The question for CuBiSeO (P4/nmm) is at which biaxial strain in the (110) plane its maximum zone-centre phonon frequency without LO shift reaches 438.30 cm⁻¹, within 2.00 cm⁻¹. We answer it with PET-OMat-S calculations in UPET 0.3.1. We can run the calculations at -3, -2, -1 and 0 % and at no other settings.

We start at 0 % and get 410.00 cm⁻¹. The starting run used an end-of-range setting, and the result undershot. Only one side is left to try, so -1 % comes next, with a result of 424.28 cm⁻¹. A straight line through the last two runs reaches the target at about -2.0 %. The nearest available setting is -2 %, which gives 439.14 cm⁻¹. The search ends here, since this is within the tolerance. Total: three runs.